The aim is to find which of 11 crystals of four elements has a maximum zone-centre phonon frequency without LO shift of 263 cm⁻¹, within 40 cm⁻¹. The maximum zone-centre phonon frequency without LO shift is calculated for one candidate at a time, with PET-OMat-S+D3(BJ) in UPET 0.3.1. The mean nearest-neighbour distance of each candidate is known from earlier calculations. The following table lists these values.

| candidate | structure | mean nearest-neighbour distance (Å) |
|---|---|---|
| Cs4MnAs2Cl12 | R-3m | 2.67 |
| LiInNCl | R3m | 2.29 |
| Ta2NbPO10 | Pmm2 | 1.81 |
| GaB5P3N3 | Amm2 | 1.62 |
| Al2InBP4 | Pm | 2.19 |
| Sb2As2Te3S3 | Cm | 2.67 |
| In6Te3Se2S | Cm | 2.72 |
| WMo3Se2S6 | Cm | 2.42 |
| Al2GaIn3P6 | P3m1 | 2.42 |
| InBi3Te3Se3 | R3m | 2.96 |
| AlB5As3N3 | C2 | 1.64 |

For crystals of four elements, earlier results link mean nearest-neighbour distance and maximum zone-centre phonon frequency without LO shift. Those with a larger mean nearest-neighbour distance mostly have a lower maximum zone-centre phonon frequency without LO shift. This relation guides the choice.

The first calculation is for WMo3Se2S6. It yields a maximum zone-centre phonon frequency without LO shift of 447 cm⁻¹. Since the result lies above the target, a crystal with a larger mean nearest-neighbour distance is taken next: Sb2As2Te3S3, at 2.67 Å, which gives 251 cm⁻¹. With this result, the target of 263 cm⁻¹ is met within the tolerance. The crystal sought has thus been found.